Using PET-MAD-S 1.6 in UPET, we calculate the maximum zone-centre phonon frequency without LO shift of 12 crystals of space group I-4m2 one by one until a value of 622 cm⁻¹, within 20 cm⁻¹, turns up. We start from the mean nearest-neighbour distance of each candidate, known from earlier calculations:

| candidate | mean nearest-neighbour distance (Å) |
|---|---|
| ScGaGeS4 | 2.485 |
| Zn2CdTe3 | 2.684 |
| Mg3Hg2Te5 | 2.808 |
| MgHg4Se5 | 2.651 |
| AlIn2Sb2P | 2.632 |
| Zn4HgS5 | 2.360 |
| B3PN2 | 1.667 |
| HfTi2MoN4 | 2.122 |
| AlCuAu2 | 2.710 |
| TaWO4 | 1.992 |
| GeSb2Te2S2 | 2.837 |
| Al5Sb3As2 | 2.578 |

Among crystals of space group I-4m2, a larger mean nearest-neighbour distance has mostly gone with a lower maximum zone-centre phonon frequency without LO shift in earlier results, and this guides which candidate we try.

1. First up is ScGaGeS4, which gives 327 cm⁻¹.
2. That's too low, so next is a crystal with a smaller mean nearest-neighbour distance: TaWO4, at 1.992 Å. It gives 630 cm⁻¹.

The value is within the tolerance, so the search ends with this crystal after two runs.